The task is to find the share of As replaced by Sb at which the mean nearest-neighbour distance of AlAs (zinc blende) reaches 2.50 Å, within 0.01 Å. Each run is a PBEsol calculation in VASP 6.6.1. Calculations can be performed at 0, 25, 50, 75 and 100 % only.

The initial run is made at 50 % and gives 2.53 Å. The result lies above the target. To find the direction, a second run at 0 % is needed, and it gives 2.46 Å. A straight line through the last two runs reaches the target at about 29 %. The nearest available setting is 25 %, which gives 2.50 Å. That lies within the tolerance, which ends the search.